Here the search runs over 14 films with (110) faces. The aim is a surface energy of 0.391 J/m², within 0.080 J/m², and each candidate is calculated separately with PBE in the unnamed code.

Previous calculations provide the mean nearest-neighbour distance for all candidates. They are shown in the table that follows.

```
candidate        crystal structure    film  mean nearest-neighbour distance (Å)
TiTaC2(110)                 P4/mmm  11.0 Å                               2.1336
AlCo(110)                CsCl type   8.0 Å                               2.4374
SnSeS(110)                    Imma   8.1 Å                               2.5862
Ti2MnCo(110)                P4/mmm   6.3 Å                               2.5170
HfSi2(110)                    Cmcm  14.3 Å                               2.5376
ZrTiSi4(110)                  F222   6.4 Å                               2.5051
Cd2Ni3Sn2(110)                C2/m   8.0 Å                               2.5278
Sc2CN(110)                  P4/mmm  11.5 Å                               2.2570
Pb6Te2SeS3(110)               P2/m   7.6 Å                               2.8030
LaMg(110)                CsCl type   8.4 Å                               3.3741
Al2CuIr(110)                  Cmme  10.8 Å                               2.5293
MnFeNi(110)                   I4mm   3.5 Å                               2.4225
Ti3Pd5(110)                 P4/mmm   7.0 Å                               2.6112
Na2CdPb(110)                 F-43m   8.0 Å                               3.1704
```

Within films with (110) faces, earlier results show a larger mean nearest-neighbour distance mostly paired with a lower surface energy, and this is what guides the choice here.

The first candidate is Sc2CN(110), whose surface energy comes out as 1.224 J/m².

The result lies above the target. We therefore turn to a crystal with a larger mean nearest-neighbour distance, namely Ti3Pd5(110) (2.6112 Å), and obtain 1.480 J/m².

With Ti3Pd5(110) the value moved the wrong way. The mean nearest-neighbour distance guides the search, but it does not decide everything, and we carry on. To bring the value down, we move to a larger mean nearest-neighbour distance and take Na2CdPb(110), at 3.1704 Å. The calculation gives 0.354 J/m².

Its result lies within the tolerance of the target, so this is the crystal sought, found after three runs.